Finding the biaxial strain in the (001) plane that gives CrRh3 (Cu3Au type) a chosen volume per atom

At which biaxial strain in the (001) plane does the volume per atom of CrRh3 (Cu3Au type) reach 12.92 Å³, to within 0.03 Å³? Calculations with PBEsol in VASP 6.6.1 answer this. The choice is restricted to -2, -1, 0, +1 and +2 %.

Starting at 0 %, the value comes out at 13.07 Å³. -1 % is tried next because the value so far is too high and stretching a crystal usually gives it more volume. The result is 12.91 Å³.

That meets the target: at -1 % the value is 12.91 Å³, against 12.92 Å³, after two runs. By interpolation, the setting for exactly 12.92 Å³ is about -0.94 %.